# Dependence of the lattice thermal conductivity at 300 K of FeSe2 (Pnnm) on strain along [001] under uniaxial stress, with a search for a set value

This section determines the strain along [001] under uniaxial stress at which the lattice thermal conductivity at 300 K of FeSe2 (Pnnm) reaches 24.51 W/(m K), within 0.20 W/(m K). The answer is obtained from PET-OMat-S calculations in UPET 0.3.1. The available runs are restricted to the settings -2, -1, 0, +1 and +2 %.

The first run, at 0 %, gives 26.63 W/(m K). The result lies above the target. To establish the direction, a second calculation is carried out at -2 %, which yields 27.45 W/(m K). The direction of the last step was wrong. A run at +1 %, on the other side, gives 25.54 W/(m K). A linear estimate from the last two runs places the target near +2.6 %. The closest setting available, +2 %, yields 24.41 W/(m K). This meets the target: at +2 %, the result is 24.41 W/(m K).